Among 12 crystals that contain aluminium, we look for one with a minimum direct gap of 5.642 eV, within 0.200 eV. The minimum direct gap is calculated with HSE06@PBE using GPAW 26.7.0, for one candidate after another. Before these calculations, the structures had been relaxed with another method, PBE. We start from the mean atomic mass, which is known for all candidates. It is listed here:

| candidate | structure | mean atomic mass (u) |
|---|---|---|
| MgAl2SnO6 | R32 | 29.30 |
| Al3Sb2As | P-4m2 | 66.56 |
| AlGa2InAs4 | Cm | 72.62 |
| Li2AlGaO4 | C2/m | 21.82 |
| TaNbAl2Pb4O12 | I4/mmm | 67.43 |
| Al3Ga2Sb3As2 | Cm | 73.55 |
| YAl2In2N5 | Cm | 44.25 |
| Al2GaInP4 | P-42m | 45.30 |
| AlGa6InP8 | Pm | 50.50 |
| YAlO3 | R32 | 32.78 |
| Al3GaIn4N8 | Cm | 45.13 |
| Al4Sb3As | P-43m | 68.52 |

Earlier results for crystals that contain aluminium show that those with a higher mean atomic mass mostly have a smaller minimum direct gap, and this guides the choice of candidates.

For the first candidate, Al3Ga2Sb3As2, the minimum direct gap is 1.013 eV.

Below the target: a lower mean atomic mass is needed, and YAlO3, at 32.78 u, gives 6.014 eV.

Too high. YAl2In2N5, with a higher mean atomic mass of 44.25 u, comes next. It yields 2.306 eV.

After three runs, it is worth taking stock. The rule behind the search, together with the values computed so far, places the wanted mean atomic mass between 32.78 u and 44.25 u. None of the candidates left to try has a value in that interval, so the search stops at this point. Of the crystals computed, YAlO3 came closest, at 6.014 eV.